Using PET-OMat-S in UPET 0.3.1, we seek the share of Ga replaced by In for which the Debye temperature of AlGa5P6 (Pm) comes to 330.03 K, allowing a tolerance of 3.00 K. Only the settings 40, 60, 80 and 100 % were available for the calculations, and any answer must be drawn from them.

The search opens with a run at 100 %, which gives 313.27 K. With the first run at a limit of the range and its value too low, the search could move in one direction only. It turned next to 80 %, and the result was 330.31 K. The value is therefore acceptable, and the search concludes after two runs in total.